Among 11 crystals that contain cobalt, a crystal with a volume per atom of 17.5 Å³, within 0.3 Å³, is sought. Candidates are calculated one after the other with PET-OMat-S in UPET.

Known values of the mean atomic mass are available for every candidate, as listed here.

| candidate | structure | mean atomic mass (u) |
|---|---|---|
| Fe3Co10Pd | P3m1 | 61.7 |
| Fe8Co5Pd3 | Cmm2 | 66.3 |
| TiCo6SiGe5 | P6mm | 61.0 |
| Co2SnPb3 | Fmm2 | 143.0 |
| FeCoPt2 | Pmmm | 126.2 |
| Co2Ni2SiGe | P3m1 | 56.0 |
| Co5Ru | C2/m | 66.0 |
| CoNi3H4 | Pm-3m | 29.9 |
| Al4Co3Rh | Im-3m | 48.5 |
| TaCo2O4 | Imma | 51.8 |
| Lu2Ga8Co | P4/mmm | 87.9 |

Among crystals that contain cobalt, a higher mean atomic mass has mostly been found together with a larger volume per atom in earlier results. The choice of the next candidate is guided by this. A first calculation was made for Al4Co3Rh, giving 12.2 Å³. The value is too low. The search moves to a higher mean atomic mass. For Lu2Ga8Co, with 87.9 u, the result is 17.7 Å³. Since this crystal meets the target, it is taken as the result of the search, which required two runs.